The strain along [001] under uniaxial stress that gives PbS (rock salt) a chosen minimum direct gap

At which strain along [001] under uniaxial stress does the minimum direct gap of PbS (rock salt) reach 0.26 eV? A deviation of 0.01 eV is allowed. The runs use PBEsol in ABINIT 10.8.3. The settings at which a calculation may be performed are restricted to -1.2, 0, +1.2 and +2.4 %.

The first result is 0.21 eV. It comes from the run at 0 %. The value is too low. With one run, the direction is open. A second run at +1.2 % yields 0.24 eV. Draw a straight line through the last two results. It meets the target near +2.0 %. The closest setting is +2.4 %, which gives 0.26 eV. The target is met within the tolerance. That ends the search after three runs.